At which pressure does WMoSe3S (P2_1/m) have a band gap of 0.73 eV? A deviation of up to 0.01 eV is accepted. The search uses rev-vdW-DF2 calculations run in VASP 6.6.1. Calculations can be performed at 0, 0.5, 1 and 1.5 GPa and at no other setting.

The first run is made at 0.5 GPa. It gives 0.79 eV.

This value is too high. One run does not show which way to go. A second run is therefore made at 1.5 GPa. It gives 0.73 eV.

This matches the target of 0.73 eV closely enough. The search ends.